## Mean nearest-neighbour distance of Bi2Se (P-3m1) and the biaxial strain in the (0001) plane required for a given value

Calculations with r2SCAN+D3(BJ) in the unnamed plane-wave code are carried out at several values of the biaxial strain in the (0001) plane until the mean nearest-neighbour distance of Bi2Se (P-3m1) lies within 0.0004 Å of 3.0038 Å. Results can be obtained at -0.5, 0, +0.5 and +1 % and at no other setting.

At +1 %, the starting point, the result is 3.0062 Å. It is known that stretching a crystal usually moves its atoms apart. With the current value too high, the appropriate next setting is therefore +0.5 %, giving 3.0040 Å. This falls within the tolerance of the target, so the search ends.